Among 12 crystals of space group P3m1, we are looking for one whose lattice parameter a is 3.34 Å, to within 0.02 Å. Each candidate is calculated in turn with PBE+D3 in SIESTA 5.4.2.

Here is the mean atomic mass of each candidate, known before the search begins.

| candidate | mean atomic mass (u) |
|---|---|
| AgAuIBr | 127.91 |
| LiAuIBr | 102.68 |
| Ga4In2Sb4AsP | 91.79 |
| MgZn3Se2S2 | 55.31 |
| AlIn2Sb3 | 103.65 |
| AlGa2InSb4 | 96.04 |
| AlGa2InAs4 | 72.62 |
| ZnPbTe2 | 131.94 |
| AlGa2InP4 | 50.64 |
| MgZnCdO3 | 41.68 |
| MgCd5Se4S2 | 80.53 |
| Ca2AsCl | 47.63 |

Earlier results show that, for crystals of space group P3m1, the lattice parameter a is mostly larger where the mean atomic mass is higher. This is the rule we use to pick candidates.

First up is ZnPbTe2. Its lattice parameter a is 4.45 Å. Too high. The next candidate should have a lower mean atomic mass, so we pick MgZnCdO3, with 41.68 u, and get 3.35 Å. This is the crystal that meets the target, found after two runs.